This search determines the pressure that brings the lattice parameter c of Al3B2AsN6 (P3m1) to 15.3298 Å (tolerance 0.0100 Å). Each run is a rev-vdW-DF2 calculation in VASP. Runs are available only at 0, 1.5, 3 and 6 GPa.

Run 1 at 6 GPa: 15.2471 Å.

Because pressure usually shortens the lattice parameters, a value that is too low calls for a move toward 3 GPa. That run gives 15.3357 Å.

The result matches the target of 15.3298 Å within the tolerance, so the search stops after two runs.